Among 9 films that contain oxygen, which has an electron affinity of 5.586 eV, within 0.200 eV? We calculate the electron affinity for one candidate after another with LDA in the unnamed code.

For each candidate, the band gap from earlier calculations is:

| candidate | crystal structure | film | band gap (eV) |
|---|---|---|---|
| SiO2(101) | rutile | 9.0 Å | 3.094 |
| HfO2(101) | P4_2/nmc | 11.9 Å | 4.127 |
| LaYO3(001) | C2/m | 11.4 Å | 3.525 |
| Sr2HfSnO6(100) | I4/m | 8.5 Å | 2.587 |
| Sr2ZrTiO6(100) | I4/m | 11.1 Å | 3.061 |
| La2YScO6(010) | Cm | 5.6 Å | 2.585 |
| BaBiClO2(100) | Cmcm | 5.8 Å | 2.498 |
| Mg2ZnCdO4(11-20) | P3m1 | 6.6 Å | 1.775 |
| ZrTi3O8(100) | Cmmm | 9.7 Å | 1.561 |

The choice is guided by a trend seen in earlier results for films that contain oxygen: a larger band gap mostly comes with a smaller electron affinity. A first calculation, for Sr2ZrTiO6(100), yields an electron affinity of 3.422 eV. The result falls short of the target. We therefore choose Mg2ZnCdO4(11-20), whose band gap is smaller (1.775 eV), and obtain 4.236 eV. The result is below target, so a smaller band gap is called for. ZrTi3O8(100) has 1.561 eV and comes out at 6.056 eV. The search stops here after three runs. The rule and the data collected up to this point place the band gap of the wanted crystal between 1.561 eV and 1.775 eV, and none of the remaining candidates falls in that range. Of all results, ZrTi3O8(100)'s value of 6.056 eV came closest.